### Adjusting the lattice parameter a of NaSn2BiO6 (P4mm) by pressure

At which pressure does NaSn2BiO6 (P4mm) attain a lattice parameter a of 5.712 Å, within a tolerance of 0.003 Å? Calculations with r2SCAN in VASP are used to answer this. Runs can be carried out at 0, 1.5, 3 and 4.5 GPa only.

The search begins at 0 GPa, where the result is 5.754 Å.

With the value too high, the relation that pressure usually shortens the lattice parameters determines the side on which to continue. The run at 3 GPa returns 5.712 Å.

This value agrees with the target of 5.712 Å within the tolerance, so no further run is required.